### Locating the pressure at which TaO2F (P4_2/mmc) reaches a target lattice parameter a

The aim is to find the pressure that brings the lattice parameter a of TaO2F (P4_2/mmc) to 3.9305 Å, within 0.0020 Å. We answer this with PBE in SIESTA 5.4.2. The available settings are limited to 0, 1.5, 3, 4.5 and 6 GPa.

The first run, at 1.5 GPa, gives 3.9629 Å.

We know that pressure usually shortens the lattice parameters. As the present value is too high, the search continues with 4.5 GPa and obtains 3.9408 Å.

A straight line through the last two runs reaches the target at about 5.9 GPa. The nearest available setting is 6 GPa, which gives 3.9314 Å.

We reach the target at 6 GPa with 3.9314 Å, using three runs altogether.

We summarize all of these runs in the table below, listed in the order in which they ran.

| pressure (GPa) | a (Å) |
|---|---|
| 1.5 | 3.9629 |
| 4.5 | 3.9408 |
| 6 | 3.9314 |